The target is a minimum direct gap of 1.20 eV for GeTe (R3m), with a tolerance of 0.02 eV. The setting varied is pressure, and each point is calculated with B3PW91 in PySCF. All structures were taken from an earlier relaxation with r2SCAN. Runs are restricted to 0, 1, 2, 3 and 4 GPa, with no intermediate settings possible.

The search begins at 0 GPa, with a result of 1.51 eV. Since the first run, at the extreme setting, came out too high, the search can only move in one direction. 2 GPa comes next and gives 1.28 eV. A straight line through the last two results puts the target near 2.7 GPa. We run the nearest available setting, 3 GPa, and get 1.19 eV. This meets the target within the tolerance, which ends the search.